Using the unnamed code with PBEsol, runs for TiO2 (Pbca) at different values of share of Ti replaced by V are made until the lattice parameter a comes within 0.0040 Å of 5.0844 Å. Of all possible settings, only 0, 37.5, 50, 87.5 and 100 % can be used in a run.

A first run is made at 87.5 % and gives 5.0591 Å. This falls short of the target, but a single result does not fix the direction, so the second calculation is placed at 37.5 %. It comes out at 5.0936 Å.

From the last two runs, a linear estimate gives roughly 51 %. The closest setting that can be run is 50 %, and it yields 5.0828 Å. Close enough to 5.0844 Å. Done after three runs.